The task is to find the strain along [0001] under uniaxial stress at which V2O3 (R-3c) has a volume per atom of 9.337 Å³. A deviation of 0.005 Å³ is allowed. Each run is a calculation with PBEsol, done in the unnamed plane-wave code. The allowed settings are -2.4, -1.2, 0, +1.2 and +2.4 %. We cannot run a calculation at any other setting.

First, a run at 0 %. This gives 9.362 Å³. We have a value that is too high. It is known that stretching a crystal usually gives it more volume. This points to -1.2 % as the next setting. That run gives 9.339 Å³. With 9.339 Å³, the run at -1.2 % meets the target. The search is over after two runs.